Among 12 crystals that contain sulfur, a crystal with a minimum direct gap of 7.42 eV, within 0.10 eV, was sought. Candidates were calculated one after another using HSE06@PBE in GPAW. Before these calculations, the structures had been relaxed with LDA. For each candidate, the mean atomic mass was known beforehand:

\begin{tabular}{lrr}
\hline
candidate & structure & mean atomic mass (u) \\
\hline
Al2CdS4 & I-4 & 42 \\
Cs4WSO6 & P3 & 70 \\
Au4S3O3 & C2 & 93 \\
MgSnTeS & R3m & 76 \\
PbSnS2 & P2\_1/c & 98 \\
Na2SO4 & Fddd & 20 \\
Ge3TeSeS & P3m1 & 76 \\
SrSnS2 & P2\_1/c & 68 \\
GeS2 & I-42d & 46 \\
ZnAlBS4 & I-4 & 33 \\
CdZnS2 & P-4m2 & 60 \\
Cs2Zn3SN2 & P6/mmm & 65 \\
\hline
\end{tabular}

The choice was guided by earlier results for crystals that contain sulfur: in most of them, a higher mean atomic mass came with a smaller minimum direct gap.

For the first candidate, Al2CdS4, the calculated minimum direct gap was 4.15 eV. The value was too low. The search moved to a lower mean atomic mass with Na2SO4 (20 u), which gave 7.42 eV. The tolerance was met with this crystal, and the search ended.